### Adjusting the thickness of a film with (001) faces to set the electron affinity of SiO2 (P4_12_12)

The aim was to find the thickness of a film with (001) faces that brings the electron affinity of SiO2 (P4_12_12) to 3.97 eV, within a tolerance of 0.01 eV, on the basis of PW91 calculations carried out in GPAW 26.7.0. Prior to these calculations, all structures were relaxed with PBE. Runs can be carried out only at 7.1, 8.8, 10.6 and 12.4 Å, with no intermediate settings.

Starting at 10.6 Å, we obtain 3.85 eV.

As the value falls short of the target and one run alone gives no indication of direction, we tried 8.8 Å next and obtained 3.92 eV.

The value approaches the target but does not yet reach it. Going further, to 7.1 Å, gives 3.97 eV.

The value is within the tolerance, which ends the search.